Task: among 9 crystals that contain molybdenum, find one with a mean nearest-neighbour distance of 1.8088 Å, within 0.0050 Å. Each candidate is calculated separately with rVV10 in the unnamed plane-wave code. For every candidate, the mean atomic mass is already available:

| candidate | structure | mean atomic mass (u) |
|---|---|---|
| TaMo4Se10 | P1 | 90.3 |
| PtMoS4 | C2/m | 69.9 |
| ReMoO6 | P2_1/m | 47.3 |
| TiMo3S8 | P-6m2 | 49.3 |
| MoTe2 | P6_3/mmc | 117.0 |
| MoSe2 | P-6m2 | 84.6 |
| WMo3Se6S2 | Cm | 84.1 |
| TaMo3S8 | Imm2 | 60.4 |
| W3MoSe2S6 | P3m1 | 83.1 |

To pick the next candidate, we use a trend seen in earlier results for crystals that contain molybdenum: a higher mean atomic mass mostly comes with a larger mean nearest-neighbour distance.

The search begins with WMo3Se6S2, whose mean nearest-neighbour distance is 2.5038 Å. Too high. A lower mean atomic mass is needed, so ReMoO6 (47.3 u) is next, giving 1.8112 Å. The search among the candidates therefore ends with this crystal, whose result lies within the tolerance.